# Search over biaxial strain in the (0001) plane for a target density in NaLiTaNbO6 (R3)

Calculations with PBE in VASP were used to determine at which biaxial strain in the (0001) plane the density of NaLiTaNbO6 (R3) comes to 5.58 g/cm³, within 0.01 g/cm³. Runs are available at 0, +1.2, +2.4 and +3.6 % and at no other settings, which means the setting in question can only be one of these.

The initial run is made at 0 % and gives 5.68 g/cm³. It is known that stretching a crystal usually lowers its density. With the current value too high, this pointed the search toward +1.2 %, and the run there gave 5.58 g/cm³. This satisfies the tolerance, and the search is complete.